We sought the share of Ga replaced by Al at which the volume per atom of Ga4InSb5 (Cm) reaches 31.359 Å³, within 0.009 Å³. The volume per atom was calculated with PET-OMat-S in UPET 0.3.1. Only 0, 25, 62.5, 75 and 100 % are available as settings for the runs.

A first calculation at 25 % yields 31.342 Å³.

This is too low. To find the direction, we made a second run at 62.5 %, which gives 31.388 Å³.

No available setting reaches 31.359 Å³ within the tolerance. The two neighbouring settings 25 % and 62.5 % give results on either side of it. Of these, 25 % is closer, with 31.342 Å³. Linear interpolation places the target at about 39 %.